# AuSn4 (Ccce): the biaxial strain in the (100) plane required for a specified mean nearest-neighbour distance

The question addressed here was at which biaxial strain in the (100) plane the mean nearest-neighbour distance of AuSn4 (Ccce) would equal 2.9019 Å to within 0.0020 Å. It was answered with PBE calculations in CP2K. The grid of settings comprised -3.6, -2.4, -1.2 and 0 % only.

The initial setting was 0 %, giving 2.9351 Å.

The run so far had given a value that was too high. The next setting, −2.4 %, was taken on the side indicated because stretching a crystal usually moves its atoms apart. It yielded 2.9029 Å. This was within the tolerance, and the search ended.